The question for NbP (I4_1md) is at which biaxial strain in the (001) plane its density reaches 6.58 g/cm³, within 0.01 g/cm³. We answer it with MS2 calculations in VASP 6.6.1. The available settings are -2, -1, 0, +1 and +2 %, and any answer must come from this list.

Our first calculation was done at 0 %. It gives 6.51 g/cm³.

Our current value was too low. Physics helps here: stretching a crystal usually lowers its density. That fixes the side of the next setting, -2 %, and the run there gave 6.64 g/cm³.

Drawing a straight line through the last two results puts the target at roughly -1.1 %. The next run was therefore at -1 %, the nearest available setting, and gives 6.57 g/cm³.

This result is inside the tolerance, so the search is complete.

All runs mentioned above appear in the table below, in the same order in which they were made.

\begin{tabular}{lr}
\hline
strain (\%) & density (g/cm³) \\
\hline
0 & 6.51 \\
-2 & 6.64 \\
-1 & 6.57 \\
\hline
\end{tabular}